## Which of the crystals of two elements has the wanted effective hole mass?

We search 11 crystals of two elements for an effective hole mass of 0.13 mₑ, within 0.02 mₑ, calculating one candidate at a time with PW91 in PySCF. All structures here are relaxed beforehand with PBEsol.

We already know the band gap of each candidate from previous calculations. The values are as follows.

```
candidate,band gap (eV)
Na2Se (antifluorite),2.06
TlBr (CsCl type),1.64
Na2Te (antifluorite),1.99
TlCl (CsCl type),1.86
SiC (zinc blende),1.59
GaP (zinc blende),1.63
Ge3C5 (P-43m),1.28
AlP (wurtzite),2.01
AlAs (wurtzite),1.79
AlP (zinc blende),1.65
InP (zinc blende),0.60
```

The choice follows a trend seen in earlier results for crystals of two elements. Those with a larger band gap mostly have a larger effective hole mass. Our first choice, AlP (zinc blende), yields 0.35 mₑ. That is too high, so we turn to a crystal with a smaller band gap: Ge3C5, with 1.28 eV. It gives 0.54 mₑ. Contrary to the rule of thumb, Ge3C5 takes us further from the target. Clearly, the band gap is not all that counts. Since the value lies above the target, we move to a smaller band gap and take InP, at 0.60 eV. It yields 0.12 mₑ. With this crystal the search is complete after three runs, since it is the one we are looking for.